Search across 14 crystals of two elements. Target volume per atom: 19.367 Å³ ± 0.800 Å³. Each candidate is run with LDA in the unnamed code.

Available beforehand: mean atomic mass for every candidate.

| candidate | structure | mean atomic mass (u) |
|---|---|---|
| WP | zinc blende | 107 |
| SiO2 | Pmma | 20 |
| Al2Cu | I4/mmm | 39 |
| SnO | P1 | 67 |
| MoGe2 | I4/mmm | 80 |
| NaF | rock salt | 21 |
| HgTe | P3_221 | 164 |
| CoSi | rock salt | 44 |
| Li2O | antifluorite | 10 |
| PbTe | rock salt | 167 |
| SnSb | rock salt | 120 |
| SrTl | CsCl type | 146 |
| TiZn | CsCl type | 57 |
| Ta2Be | I4/mcm | 124 |

Among crystals of two elements, earlier results link a higher mean atomic mass to a larger volume per atom in most cases. The search uses this to pick the next candidate.

MoGe2 is run first and gives 14.539 Å³. The result is below target, so WP, with a higher mean atomic mass of 107 u, is next. It gives 19.055 Å³. Search closed. WP reaches 19.055 Å³ against a target of 19.367 Å³.